I want to find, among 10 crystals that contain antimony, one with an effective electron mass of 0.319 mₑ, within 0.010 mₑ. I compute the candidates one after another with PBE in GPAW. The geometries had been relaxed with PBEsol before I ran these calculations. Earlier calculations give the following minimum direct gap for the candidates.

```
candidate,structure,minimum direct gap (eV)
TaSbO5,P2/m,1.62
ScAl2InSb4,Pmm2,0.87
K4AgAuSbAs,Cm,1.20
Bi3SbTe3S3,Cm,0.70
Ca2SbCl,P3m1,1.49
AlSbP2,Cm,0.67
Al6SbAs2P3,C2,1.17
Al3Sb2As,P3m1,0.45
Al2GaSb3,I-4m2,0.77
Al2In3SbP4,Cm,0.85
```

Among crystals that contain antimony, a larger minimum direct gap has mostly gone with a larger effective electron mass in earlier results. I let this guide my choice. I start with AlSbP2. Its effective electron mass comes out as 0.253 mₑ. The last value is too low. I continue with Al2In3SbP4, whose minimum direct gap of 0.85 eV is larger, and get 0.099 mₑ. The result for Al2In3SbP4 went against the expected direction, so the minimum direct gap is not all that matters. I carry on with the search. With the result below the target, I go to a larger minimum direct gap and calculate Ca2SbCl (1.49 eV). It gives 0.351 mₑ. With the result above the target, I go to a smaller minimum direct gap and calculate Al6SbAs2P3 (1.17 eV). It gives 0.279 mₑ. Since the result falls short of the target, I choose K4AgAuSbAs, with a larger minimum direct gap of 1.20 eV. It yields 0.326 mₑ. This is the crystal sought. The search is complete.